Determination of the biaxial strain in the (001) plane required for a target volume per atom in Sr3Ca3Au2Hg2 (Amm2)

The aim was to identify the biaxial strain in the (001) plane at which Sr3Ca3Au2Hg2 (Amm2) has a volume per atom of 30.64 Å³, within 0.05 Å³. To this end, PBEsol calculations were carried out with Quantum ESPRESSO 7.5. Only the settings -1, 0, +1 and +2 % could be sampled in the calculations.

A first run at +2 % gave 30.95 Å³.

The value obtained so far was too high. Since stretching a crystal usually gives it more volume, the search moved to 0 %, which gave 30.32 Å³.

The target is reached at about +1.0 % according to a straight line through the last two results. At +1 %, the closest available setting, 30.63 Å³ was found.

The deviation from the target of 30.64 Å³ is smaller than the tolerance, and the search was stopped at this point.